For CeYCo6B4 (P6/mmm), which biaxial strain in the (0001) plane gives an in-plane stress of -11.343 GPa? A result within 1.000 GPa counts. We find out with r2SCAN in the unnamed code. Pick from -3, -1.5, +1.5 and +3 %. Those are the only settings we can run.

First run: at -1.5 %, we get -5.628 GPa. With the value too high, we look to what we know: more stretching needs more tensile stress. This points to -3 %, which gives -11.791 GPa. Good, that is within the tolerance. No more runs are needed.